The task is to find the pressure at which La2AlFeO6 (P4/mmm) has a mean nearest-neighbour distance of 2.0329 Å. A deviation of 0.0030 Å is allowed. Each run uses PBE in VASP 6.6.1. The runs are limited to 0, 3, 6 and 12 GPa.

The first run is at 0 GPa. It gives 2.0628 Å. The result so far is too high. We know that pressure usually brings the atoms closer together. So the next run uses 6 GPa. It gives 2.0429 Å. The last change helped, but not enough. We go on to 12 GPa, which gives 2.0255 Å. The search ends without a match. The results for 6 GPa and 12 GPa lie on either side of 2.0329 Å. Both miss the tolerance. We report 12 GPa, with 2.0255 Å, as the closest. Between the two results, a straight line reaches 2.0329 Å at about 9.4 GPa.